Target: band gap of 0.63 eV for MnCd3Te4 (Pmm2), within 0.01 eV. Setting to vary: biaxial strain in the (001) plane. Calculations with LDA in SIESTA 5.4.2. Structures were relaxed beforehand with a different method, r2SCAN. We can compute at 0, +1.5, +3 and +4.5 % and at no other settings.

Run 1, at +4.5 %, gives 0.53 eV. The first run used the setting at one end of the range. Its value was too low. Only settings on one side are left, so +3 % is next. It gives 0.63 eV. Close enough to 0.63 eV. Search done after two runs.